The question here is at which strain along [010] under uniaxial stress the volume per atom of CuAuSn8 (C222) reaches 25.542 Å³, within 0.008 Å³. We answer it with SevenNet-0 calculations in SevenNet. The settings available for a run are -1, -0.5, 0, +0.5 and +1 %, and nothing in between.

The first run, at 0 %, gives 25.456 Å³. We know that stretching a crystal usually gives it more volume. With the current value too low, the workflow steps to +1 % and obtains 25.544 Å³. That is close enough to 25.542 Å³, and the search ends after two runs.